Search over share of Se replaced by S for a given transverse speed of sound of Sn3PbSe4 (Pm-3m)

The question is at which share of Se replaced by S the transverse speed of sound of Sn3PbSe4 (Pm-3m) comes to 2.11 km/s, within 0.01 km/s. The runs use PBEsol in the unnamed plane-wave code. The available settings are 0, 25, 50, 75 and 100 %. No other setting can be run.

Start at 75 %. The run gives 2.26 km/s.

Too high. With one run, the way to go is unclear. The second run, at 100 %, gives 2.33 km/s.

A straight line through the last two runs reaches the target at about 21 %. The nearest available setting is 25 %. It gives 2.15 km/s.

A linear estimate from the last two runs gives about 8 %. The run is made at 0 %, the nearest setting. Result: 2.11 km/s.

The target 2.11 km/s is met within the tolerance. The search ends here.